**Matching a target maximum zone-centre phonon frequency without LO shift within a set of crystals that contain silver**

Which of 13 crystals that contain silver has a maximum zone-centre phonon frequency without LO shift of 477 cm⁻¹ (tolerance 30 cm⁻¹)? Candidates are evaluated sequentially with MACE-MPA-0 in MACE.

Earlier calculations give the mean nearest-neighbour distance of each candidate:

\begin{tabular}{lrr}
\hline
candidate & structure & mean nearest-neighbour distance (Å) \\
\hline
BaSrAg4O4 & C2 & 2.1920 \\
InAgHg2Se4 & Cm & 2.6512 \\
AlAg3 & Cu3Au type & 2.8969 \\
Cu7Ag2Sn3 & P3m1 & 2.6544 \\
NiAg & R-3m & 2.7352 \\
Ag5PdSn2 & Pmm2 & 2.8930 \\
MgAg2C2O6 & R-3 & 1.5754 \\
TiCo6AgC2 & P4/mmm & 2.0322 \\
Ba2AgSb & Heusler & 3.6516 \\
CoAgC2 & Amm2 & 1.7522 \\
AgPt & P4/nmm & 2.8147 \\
Zr3Ag & Cu3Au type & 3.1130 \\
Al8CoNi4Ag & P2/m & 2.4354 \\
\hline
\end{tabular}

Earlier results for crystals that contain silver show that a larger mean nearest-neighbour distance mostly accompanies a lower maximum zone-centre phonon frequency without LO shift. This trend guides the choice of candidates. The search starts with Zr3Ag: 177 cm⁻¹. The value falls short of the target. InAgHg2Se4, whose mean nearest-neighbour distance is smaller at 2.6512 Å, is calculated next. It gives 192 cm⁻¹. The result is too low. Next is a crystal with a smaller mean nearest-neighbour distance: TiCo6AgC2, with 2.0322 Å. It gives 610 cm⁻¹. Assuming a straight line through the last two results, the target lies at a mean nearest-neighbour distance of about 2.2292 Å. BaSrAg4O4 (2.1920 Å) is closest and yields 493 cm⁻¹. This crystal is therefore identified as the one sought, and no further candidates are examined.